Our question concerns AlCuO2 (R-3m): what biaxial strain in the (0001) plane brings its minimum direct gap to 2.614 eV, give or take 0.006 eV? To find out, we run PBE calculations in VASP 6.6.1. Keep in mind that runs are available only at -2.4, -1.2, 0, +1.2 and +2.4 %, so the answer has to be one of these values.

At 0 %, where we start, the calculation gives 2.645 eV.

This is too high, and from a single run we cannot tell which way to go, so we make a second run at -1.2 %. It gives 2.611 eV.

The result is within the accepted tolerance, so we can stop.

For an exact value of 2.614 eV, interpolation between the runs gives a setting of about -1.09 %.